# Screening crystals of space group I-42m that contain selenium by elastic constant C13

The question: which of 13 crystals of space group I-42m that contain selenium has an elastic constant C13 of 48.6 GPa, within 1.0 GPa? The elastic constant C13 is calculated with MACE-MPA-0 in MACE, one candidate at a time.

The following table lists the volume per atom of the candidates. All values come from earlier calculations.

```
candidate   volume per atom (Å³)
GaCd2AgSe4                  28.0
ZrZnCu2Se4                  23.9
Mg2ZnCdSe4                  27.0
CaIn2Se4                    32.9
HfZnCu2Se4                  23.7
HfSn3Se8                    26.2
Zn4TeSe2S                   24.2
Cu2HgSiSe4                  23.4
CaCu2SnSe4                  26.4
Zr3TiSe8                    24.2
Li2HgSiSe4                  24.7
Mg4TeSe2S                   27.7
Zr2HfTiSe8                  24.0
```

Earlier results on crystals of space group I-42m that contain selenium help here. Where the volume per atom is larger, the elastic constant C13 is mostly lower. The next candidate is chosen on this basis.

1. The search begins with Mg4TeSe2S, which gives 40.1 GPa.
2. The result is too low. HfSn3Se8 has a smaller volume per atom, namely 26.2 Å³. It comes out at 38.2 GPa.
3. This goes against the rule of thumb: HfSn3Se8 lies further from the target. The volume per atom alone does not decide the outcome. We go on. We are below the target. We pick a crystal with a smaller volume per atom. That is Cu2HgSiSe4, with 23.4 Å³, and it gives 47.9 GPa.

This is the crystal we were looking for. Its result matches the target, 48.6 GPa.